Task: find the biaxial strain in the (0001) plane at which the density of TiSiC2 (P6_3mc) reaches 3.66 g/cm³ within 0.01 g/cm³, using PBEsol calculations in VASP 6.6.1. Runs are possible only at -1.5, 0, +1.5 and +3 %.

First, at 0 %, the result is 3.58 g/cm³.
Stretching a crystal usually lowers its density. With the value too low, the search moves to -1.5 %, which gives 3.66 g/cm³.
The target of 3.66 g/cm³ is met within the tolerance, and the search stops here.